We search 12 crystals of two elements for a transverse speed of sound of 5.0 km/s within 0.1 km/s, running PET-MAD-S 1.6+D3(BJ) in UPET 0.3.1 for one candidate after another.

For each candidate, the mean nearest-neighbour distance is already known from previous calculations:

| candidate | structure | mean nearest-neighbour distance (Å) |
|---|---|---|
| Sn3N4 | P6_3/m | 2.0287 |
| SiC | zinc blende | 1.8804 |
| TaAs | I4_1md | 2.5990 |
| GeC | P6_3mc | 1.9706 |
| RuSb2 | Pnnm | 2.6366 |
| CdSe | zinc blende | 2.6413 |
| SrO | rock salt | 2.5719 |
| GeC | zinc blende | 1.9719 |
| InAs | wurtzite | 2.6291 |
| CdTe | wurtzite | 2.8206 |
| InP | zinc blende | 2.5441 |
| ScN | P6_3/mmc | 2.1301 |

The choice of candidate follows a trend seen in earlier results for crystals of two elements: a larger mean nearest-neighbour distance mostly comes with a lower transverse speed of sound.

The first candidate is InP, with a transverse speed of sound of 2.5 km/s. That is too low, so a crystal with a smaller mean nearest-neighbour distance comes next: Sn3N4, with a mean nearest-neighbour distance of 2.0287 Å. It gives 2.3 km/s. Sn3N4 goes against the rule of thumb: its result is further from the target, so other factors besides the mean nearest-neighbour distance matter. Since the value is too low, we choose SiC, whose mean nearest-neighbour distance is smaller at 1.8804 Å. The result is 7.3 km/s. A straight line through the two latest results suggests a mean nearest-neighbour distance of about 1.9486 Å. The next run is for GeC (P6_3mc), at 1.9706 Å, and gives 5.0 km/s. With this result, the sought crystal is found and the search is complete.